### Picking a crystal by its Fermi velocity from crystals that contain carbon

Which of 10 crystals that contain carbon has a Fermi velocity of 6.118 ×10⁵ m/s, within 0.200 ×10⁵ m/s? We calculate the Fermi velocity for one candidate at a time, with vdW-DF-C09 in SIESTA. The crystal structures were relaxed beforehand with another method, PBEsol.

The mean atomic mass of every candidate is already known:

\begin{tabular}{lrr}
\hline
candidate & structure & mean atomic mass (u) \\
\hline
NbWC2 & R-3m & 75.19 \\
HfNbC2 & P4/mmm & 73.85 \\
VWC2 & R-3m & 64.70 \\
ZrWC2 & R-3m & 74.77 \\
TiWC2 & R-3m & 63.93 \\
ZrVSiC & R3m & 45.57 \\
TaWC2 & R-3m & 97.20 \\
TiVSiC & R3m & 34.73 \\
HfTaC2 & P4/mmm & 95.87 \\
NbAlCO & P3m1 & 36.97 \\
\hline
\end{tabular}

In earlier results for crystals that contain carbon, the Fermi velocity mostly rises with the mean atomic mass, so a higher mean atomic mass points to a higher Fermi velocity. This guides our choice.

1. Starting with NbAlCO, we get a Fermi velocity of 3.783 ×10⁵ m/s.
2. The result is below the target, so we move to a higher mean atomic mass. The crystal TiWC2, at 63.93 u, gives 6.019 ×10⁵ m/s.

After two runs, TiWC2 reaches 6.019 ×10⁵ m/s, which meets the target of 6.118 ×10⁵ m/s.